## Screening niobium-doped crystals that contain nitrogen for a target change in volume per atom

The task is to find which of 9 niobium-doped crystals that contain nitrogen has a change in volume per atom of 0.560 %, within 0.050 %. We shall calculate the change in volume per atom with SevenNet-0 in SevenNet 0.13.0, taking one candidate after another. From earlier calculations we already know the distance to the site's neighbours of each candidate:

```
candidate  crystal structure                      defect  mean distance to neighbours (Å)
Zr2Hf2N3                 R3m  Nb-doped, cell of 28 atoms                             2.26
Hf2Ti2C3N               R-3m  Nb-doped, cell of 32 atoms                             2.23
Zr2CN                   R-3m  Nb-doped, cell of 28 atoms                             2.31
VWN2                    Imm2  Nb-doped, cell of 32 atoms                             2.21
TaWMoN3                   R3  Nb-doped, cell of 24 atoms                             2.25
HfN              zinc blende  Nb-doped, cell of 32 atoms                             2.25
MoN                 P6_3/mmc  Nb-doped, cell of 32 atoms                             2.21
Zr2Hf3N5                R-3m  Nb-doped, cell of 30 atoms                             2.34
WN                  P6_3/mmc  Nb-doped, cell of 32 atoms                             2.25
```

For niobium-doped crystals that contain nitrogen, earlier results suggest that the change in volume per atom is mostly smaller where the distance to the site's neighbours is larger. This is our guide in choosing the next candidate.

1. The first candidate is Nb-doped WN. Its change in volume per atom comes out as 0.251 %.
2. Since the value is too low, we look for a smaller distance to the site's neighbours. Nb-doped Hf2Ti2C3N has 2.23 Å, and its result is 0.551 %.

This is within the tolerance, so this crystal is the one we were looking for.